# Tuning the minimum optical phonon frequency of Co2P (antifluorite) by biaxial strain in the (001) plane

Runs with PET-OMat-S in UPET are used to find the biaxial strain in the (001) plane at which Co2P (antifluorite) reaches a minimum optical phonon frequency of 270 cm⁻¹. A deviation of up to 2 cm⁻¹ is accepted. The runs are limited to 0, +0.75, +1.5 and +2.25 %.

A run at +0.75 % comes first. It gives 281 cm⁻¹. The value is above the target. The direction is not yet known, so a second run follows at +1.5 %. It gives 270 cm⁻¹. The result lies within the tolerance. No further runs are needed.